This entry records a search among 9 crystals that contain nitrogen for one with an electronic permittivity of 5.44, to within 0.09. Candidates are calculated one after another using PBEsol in VASP. The band gap of each candidate is known from earlier calculations and is listed below.

```
candidate        band gap (eV)
ScAl3N4 (P-43m)          3.163
Si3Ge2SnN8 (C2)          2.287
AlN (wurtzite)           4.112
MgSnN2 (R-3m)            1.901
B3PN2 (I-4m2)            1.111
NaSbN2 (R-3m)            1.625
Mg3Al2N4 (C2/c)          2.779
SrC2S2N2 (C2/c)          3.686
YScN2 (R3m)              2.138
```

Among crystals that contain nitrogen, a larger band gap has in earlier results mostly gone with a lower electronic permittivity, and the selection is made accordingly.

1. For NaSbN2, the first candidate, the calculation gave 5.96.
2. The value lies above the target. The next calculation was for MgSnN2, which has a larger band gap (1.901 eV), and the result was 6.66.
3. The result for MgSnN2 moved away from the target, contrary to the rule of thumb. The band gap is evidently not the sole factor. The search continues. As the value is too high, the search moved to a larger band gap, choosing Mg3Al2N4 (2.779 eV). The calculation gave 4.89.
4. The straight line through the two latest results met the target at a band gap of about 2.506 eV, and Si3Ge2SnN8, at 2.287 eV, was the nearest candidate left. It gave 5.42.

This identifies the crystal in question, and no further candidates were examined.